**Which of the crystals of space group P6_3/mmc that contain germanium has the wanted maximum zone-centre phonon frequency without LO shift**

The task is to pick from 11 crystals of space group P6_3/mmc that contain germanium the one whose maximum zone-centre phonon frequency without LO shift is 221.2 cm⁻¹, to within 20.0 cm⁻¹. Each candidate in turn is calculated with PBEsol, using the unnamed plane-wave code.

We already know the volumes per atom from earlier calculations. They are:

<table>
<tr><th>candidate</th><th>volume per atom (Å³)</th></tr>
<tr><td>Li2GeC</td><td>12.524</td></tr>
<tr><td>Ge</td><td>22.832</td></tr>
<tr><td>Ti3GeC2</td><td>12.002</td></tr>
<tr><td>MgScGe</td><td>18.580</td></tr>
<tr><td>YCdGe</td><td>21.411</td></tr>
<tr><td>GaInGe</td><td>22.038</td></tr>
<tr><td>Nb2GeC</td><td>14.062</td></tr>
<tr><td>Ti2InGe</td><td>18.840</td></tr>
<tr><td>Sc2Ge</td><td>18.966</td></tr>
<tr><td>Al2GeC</td><td>13.102</td></tr>
<tr><td>LiAgGe</td><td>16.351</td></tr>
</table>

Earlier results on crystals of space group P6_3/mmc that contain germanium show volume per atom and maximum zone-centre phonon frequency without LO shift moving in opposite directions in most cases. So a larger volume per atom points to a lower maximum zone-centre phonon frequency without LO shift.

1. First comes Al2GeC, with a result of 604.9 cm⁻¹.
2. The result exceeds the target, so a larger volume per atom is needed. YCdGe has 21.411 Å³ and gives 210.0 cm⁻¹.

So this crystal is the one. The search took two runs.